This entry seeks the biaxial strain in the (001) plane at which SiGe2SnO8 (P-1) has a density of 5.81 g/cm³. A deviation of 0.01 g/cm³ is accepted. The runs use PBEsol in CP2K 2026.2. The permitted settings are -0.5, 0, +0.5 and +1 %. Runs at other settings are not possible.

Starting at 0 % gives a value of 5.85 g/cm³. The value so far is too high. It is known that stretching a crystal usually lowers its density. The next setting is chosen on the side this points to. That setting is +0.5 %. It gives 5.81 g/cm³. This lies within the tolerance, and the search ends.